At what pressure is the volume per atom of La4S3O3 (P2/m) 21.33 Å³, to within 0.09 Å³? We find out with PET-MAD-S 1.6 calculations in UPET. Runs are possible only at 0, 1.5, 3, 4.5 and 6 GPa.

At 0 GPa, the first result is 21.90 Å³. With the value too high, the search turns to 3 GPa, because pressure lowers the volume per atom. The run gives 20.90 Å³. A straight line through the last two results puts the target at roughly 1.7 GPa. At 1.5 GPa, the nearest setting available, the value is 21.34 Å³. This lies within the tolerance, so the search ends after three runs.

In order of execution, the runs are as follows.

```
pressure (GPa)  volume per atom (Å³)
0                              21.90
3                              20.90
1.5                            21.34
```